To see where the maximum atomic spin moment of Co2PCl (R3m) comes to 1.520 μB within 0.004 μB, I varied the pressure and calculated each case with rev-vdW-DF2 in VASP. Of all the settings, only 0, 1, 2 and 4 GPa are open to me for runs.

My first run, at 0 GPa, gave 1.561 μB.

The value from my first run was too high, and that run had used the last setting available in that direction. That left one side only, so I tried 2 GPa and got 1.520 μB. Close enough to the target, so I stopped here.